# Finding the pressure that gives ZrWO5 (I4mm) a chosen minimum direct gap

The aim is to find the pressure at which ZrWO5 (I4mm) has a minimum direct gap of 1.670 eV, to within 0.020 eV. Each trial setting is calculated with PBE using SIESTA. The structures were not relaxed with the method used for these calculations. They come from an earlier relaxation with LDA. Runs are available at 0, 2.5, 5, 7.5 and 10 GPa and at no other settings.

Starting at 0 GPa, we get a result of 1.330 eV. With the starting setting at the edge of what is available and its result below the target, the search can only proceed in one direction. It moves to 2.5 GPa, where the calculation returns 1.373 eV. The last step did not go far enough, although its direction was right. A run further along, at 7.5 GPa, yields 1.490 eV. The change was in the right direction but too small. Going further, to 10 GPa, gives 1.674 eV. The result is close enough to the target of 1.670 eV, and no further runs are needed. By interpolation, the setting for exactly 1.670 eV lies at about 9.95 GPa.